Among 8 crystals that contain indium, one with a formation energy of −0.1799 eV/atom is sought. The tolerance is 0.0400 eV/atom. Calculations run one by one with GPAW 26.7.0 and PBEsol.

The table below lists one value per candidate. That value is the mean nearest-neighbour distance, taken from earlier calculations.

```
candidate              mean nearest-neighbour distance (Å)
InNiSb (half-Heusler)                                 2.67
Li3InSe2 (Cmme)                                       2.49
Y3Al2InN6 (P3m1)                                      2.06
Al2GaInSb4 (Pm)                                       2.67
Al2GaInNi4 (Pmmm)                                     2.49
AlIn2Sb2As (I-4m2)                                    2.66
ScInSeO2 (P2/m)                                       2.17
Al3InSb2As2 (Fmm2)                                    2.55
```

Among crystals that contain indium, a larger mean nearest-neighbour distance mostly goes with a higher formation energy. This rule comes from earlier results. It is used to pick the next candidate.

1. For ScInSeO2, the first candidate, the formation energy is −1.7345 eV/atom.
2. The target is higher. Hence Al2GaInSb4 is tried, whose mean nearest-neighbour distance is larger at 2.67 Å. Its value is −0.0991 eV/atom.
3. If the last two results are joined by a straight line, the target corresponds to a mean nearest-neighbour distance of roughly 2.65 Å. Among those not yet calculated, AlIn2Sb2As (2.66 Å) is nearest, and the result is −0.1261 eV/atom.
4. This is above the target. The next candidate should have a smaller mean nearest-neighbour distance. The choice is Al3InSb2As2 (2.55 Å), which gives −0.2145 eV/atom.

The crystal matches the target within the tolerance. No further candidates are needed.